Which of 14 crystals that contain copper has a basal-plane phonon-limited resistivity at 300 K of 10.7 μΩ cm, within 0.4 μΩ cm? The basal-plane phonon-limited resistivity at 300 K is calculated one candidate at a time with r2SCAN in the unnamed code. Earlier calculations provide the Drude plasma energy for all candidates. They are listed here.

```
candidate           Drude plasma energy (eV)
In2Cu2Au (P3m1)                          6.9
BaCuGe3 (I4mm)                           4.9
TiCu (P4/nmm)                            4.3
TiCuW (P4/nmm)                           4.4
Cu2Ru (CdI2 type)                        6.9
Ga4CuIr (I422)                           5.8
AlNi2Cu (P4/mmm)                         4.1
Cu3Pt (I4/mmm)                           6.6
SrCuAgGe2 (I-4m2)                        5.6
Sr2NiCuAs2 (P-6m2)                       3.2
InNiCu2 (P4/mmm)                         6.7
Cu3Ge (I4/mmm)                           7.3
TaCo2Cu (P4/mmm)                         2.9
CuAgSn (R-3m)                            6.4
```

Among crystals that contain copper, earlier results link a higher Drude plasma energy to a lower basal-plane phonon-limited resistivity at 300 K in most cases. We use this to choose.

First candidate: Cu3Pt. Result: 2.9 μΩ cm. The result falls short of the target. We move to BaCuGe3, with a lower Drude plasma energy of 4.9 eV, and get 10.8 μΩ cm. This crystal is the one that was looked for.